**Finding a crystal with the wanted ionisation energy among films that contain selenium**

The question: which of 13 films that contain selenium has an ionisation energy of 5.79 eV, within 0.05 eV? We calculate the ionisation energy with LDA in SIESTA, one candidate at a time.

For reference, these are the band gaps of the candidates from earlier calculations.

| candidate | crystal structure | film | band gap (eV) |
|---|---|---|---|
| Cd2TeSe(11-20) | P3m1 | 6.7 Å | 1.81 |
| CaPbTeSe(11-20) | – | 9 Å, Se at the surface | 1.48 |
| Pb2SeS(100) | P4/nmm | 4.3 Å | 1.55 |
| ZnHgTeSe(11-20) | P3m1 | 6.4 Å | 1.79 |
| Hg3TeSe2(110) | – | 7 Å, Se at the surface | 0.73 |
| Y3P3Se2O10(100) | – | 10 Å, Se at the surface | 1.73 |
| ZnHg2Te2Se(100) | Imm2 | 6.6 Å | 1.02 |
| Sc2SeC(11-20) | R3m | 5.6 Å | 0.90 |
| MgZnSe2(10-10) | P6_3mc | 10.8 Å | 1.79 |
| Zn2CdSe3(11-20) | P3m1 | 8.1 Å | 1.91 |
| Bi2SeO2(101) | I4/mmm | 7.4 Å | 1.55 |
| GaCuSe2(110) | I-42d | 7.9 Å | 1.26 |
| CdHgSeS(11-20) | P3m1 | 4.2 Å | 2.08 |

Earlier results for films that contain selenium show that those with a larger band gap mostly have a higher ionisation energy. We use this to guide the choice.

We begin with Pb2SeS(100), which gives 4.94 eV. Below the target, so we choose CdHgSeS(11-20), whose band gap of 2.08 eV is larger, and obtain 5.86 eV. A linear estimate from the last two results points to a band gap of roughly 2.04 eV. The closest remaining candidate is Zn2CdSe3(11-20), at 1.91 eV, which gives 5.98 eV. Contrary to the tendency, the result for Zn2CdSe3(11-20) moves away from the target. Other factors besides the band gap matter, and we go on. Since the result is above the target, we pick ZnHgTeSe(11-20), with a smaller band gap of 1.79 eV. Result: 5.49 eV. Drawing a straight line through the two latest results, we expect the target near a band gap of 1.86 eV. We take Cd2TeSe(11-20) (1.81 eV) and get 5.80 eV. That matches 5.79 eV within the tolerance, so this crystal is our answer.